## Finding the share of Mo replaced by Fe that gives Mo (bcc) a chosen mean nearest-neighbour distance

For Mo (bcc), the mean nearest-neighbour distance should reach 2.5290 Å, within 0.0100 Å. The task is to find the share of Mo replaced by Fe at which this happens. Each run is a PBE calculation in Quantum ESPRESSO. Runs are possible only at the following settings: 0, 25, 50, 75 and 100 %.

The search begins at 25 %. Here the result is 2.6808 Å. The result is above the target. With only one run, the direction is not yet known. A second run at 50 % gives 2.6092 Å.

A straight line through the last two runs reaches the target at about 78 %. The nearest available setting is 75 %. It gives 2.5340 Å. The result matches 2.5290 Å within the tolerance. So the search stops after three runs.